For PtGe (Pnma), we look for the share of Pt replaced by Pd that gives a lattice parameter b of 3.670 Å within 0.008 Å, using PBEsol calculations in GPAW. The setup permits runs at 0, 25, 50, 75 and 100 %. No intermediate or further settings enter the calculation.

We start at 50 % and obtain 3.649 Å. We are below the target and do not yet know the direction, so we probe 100 %. The result is 3.528 Å. Wrong direction. The next run goes to 25 %, on the opposite side, and returns 3.673 Å. This lies within the tolerance, and the search ends after three runs.

The table that follows gives the complete list of runs, ordered as we perform them.

```
share replaced (%)  b (Å)
50                  3.649
100                 3.528
25                  3.673
```